# Longitudinal speed of sound of ScIn3O6 (R3) as a function of share of In replaced by Al

Calculations with PBEsol in the unnamed plane-wave code determine the share of In replaced by Al at which the longitudinal speed of sound of ScIn3O6 (R3) comes to 6.975 km/s, within 0.200 km/s. Runs are available only at 0, 33.3, 66.7 and 100 %.

The run at 100 % comes first and gives 9.730 km/s. The starting setting lay at the limit of the range, and its value exceeded the target. All remaining candidates lay on one side of it. 33.3 % was tried next and gave 7.015 km/s. This lies within the tolerance of the target, so the search ends.